## Setting the volume per atom of Zn5SeS4 (I-4m2) through the biaxial strain in the (001) plane

We search for the biaxial strain in the (001) plane that brings the volume per atom of Zn5SeS4 (I-4m2) to 19.653 Å³ ± 0.040 Å³. All runs use PBEsol in VASP. The available settings are -2.4, -1.2, 0, +1.2 and +2.4 %. No other settings can be run.

At -2.4 %, the first run gives 19.449 Å³. The current result is too low. It is known that stretching a crystal usually gives it more volume. This points to -1.2 %, which gives 19.646 Å³. This value is within the tolerance of the target. The search took two runs in total.